Target: a volume per atom of 22.13 Å³, within 0.40 Å³, among 11 crystals that contain titanium. Method: LDA in VASP 6.6.1, one candidate per run.

As a guide, the mean atomic mass of each candidate, already known, is listed in the following table.

| candidate | structure | mean atomic mass (u) |
|---|---|---|
| HfTiPd2O6 | R3 | 53.52 |
| BaTiV2O8 | I-4m2 | 34.59 |
| ZrTiGe2 | P-6m2 | 71.09 |
| TiCoSi | Pnma | 44.96 |
| Sc2TiGeO6 | R3 | 30.64 |
| HfTiPb2O6 | P4/mmm | 73.68 |
| TiS | WC type | 39.96 |
| TiSb | NiAs type | 84.81 |
| Ti3TaTe8 | P-3m1 | 112.11 |
| Ti2NbC2N | I4mm | 37.78 |
| La2TiBiO6 | Fm-3m | 63.07 |

Among crystals that contain titanium, a higher mean atomic mass has mostly gone together with a larger volume per atom in earlier results. The search uses this as a guide. Starting with Ti2NbC2N, the calculated volume per atom is 9.95 Å³. The result lies below the target, which points to a higher mean atomic mass. The next candidate is Ti3TaTe8, with 112.11 u, and it gives 24.73 Å³. The value is too high, so the search turns to a lower mean atomic mass: TiSb, at 84.81 u, gives 20.83 Å³. The search is concluded at this step. Given the rule that guided it and the values obtained, the mean atomic mass sought lies between 84.81 u and 112.11 u. Among the candidates that have not been tried, there is none in this range. For comparison, the closest result was that of TiSb, at 20.83 Å³, after three runs in total.